Goal: a density of 5.04 g/cm³ for AlGa2InAs4 (R3m), within 0.01 g/cm³, by adjusting the strain along [0001] under uniaxial stress. All runs use PET-MAD-S 1.6 in UPET. Only the following settings can be used for a run: -3, -2, -1 and 0 %.

At 0 %, the first calculation yields 4.98 g/cm³. The value so far is too low. Since stretching a crystal usually lowers its density, I moved to -1 %, which gave 5.01 g/cm³. A linear estimate from the last two runs puts the target near -2.0 %, so I run at -2 %, the closest setting available. It gives 5.04 g/cm³. With that, the target is met and no further runs are needed.